This brief seeks the strain along [100] under uniaxial stress that brings the minimum direct gap of BaCu2O2 (I4_1/amd) to 1.263 eV within 0.006 eV, using optB88-vdW in CP2K 2026.2. The crystal structures had been relaxed beforehand with r2SCAN. The available settings are limited to -1, 0, +1 and +2 %.

The first run, at 0 %, gives 1.301 eV. This lies above the target, and one point gives no direction. A second run at −1 % returns 1.345 eV. A linear estimate from the last two runs puts the target near +0.9 %. The closest setting available, +1 %, gives 1.260 eV. That is close enough to 1.263 eV, and the search finishes here.

Each run mentioned above appears in the following table, earliest first.

```
strain (%)	minimum direct gap (eV)
0	1.301
-1	1.345
1	1.260
```